The aim is to identify which of 13 crystals of four elements has a band gap of 1.104 eV within 0.060 eV. Candidates are calculated one after another with PBEsol+D3(BJ) in SIESTA. These calculations were performed on structures that had already been relaxed at the PBEsol level.

Before the search, the mean atomic mass of each candidate is already available, as shown in the following table.

| candidate | structure | mean atomic mass (u) |
|---|---|---|
| Al2GaAsP2 | I-4m2 | 43.4 |
| In5Sb3AsP | R3m | 104.5 |
| Al2GaP2N | I-4m2 | 33.3 |
| ZnAg2SnS4 | I-42m | 66.0 |
| Al2Ga2AsP3 | Pm | 45.2 |
| AlGaIn2N4 | P1 | 47.8 |
| ZnCd4Hg3Te8 | C2 | 133.6 |
| KSr2AsI2 | P-6m2 | 90.5 |
| Ga2InSb2P | I-4m2 | 88.1 |
| Al3AsPN | Imm2 | 33.5 |
| Al2GaInO6 | Cm | 33.5 |
| Al3Ga2InAs6 | P1 | 65.4 |
| Ga3SbAsP | Imm2 | 72.8 |

In earlier results for crystals of four elements, the band gap is mostly smaller when the mean atomic mass is higher. The selection of candidates is based on this.

1. A first calculation is made for Al2GaAsP2, yielding 1.420 eV.
2. This result is above the target, so a crystal with a higher mean atomic mass is taken next: Al3Ga2InAs6, whose mean atomic mass is 65.4 u. It gives 1.081 eV.

With this result inside the tolerance, the crystal is identified as the one sought, after two runs.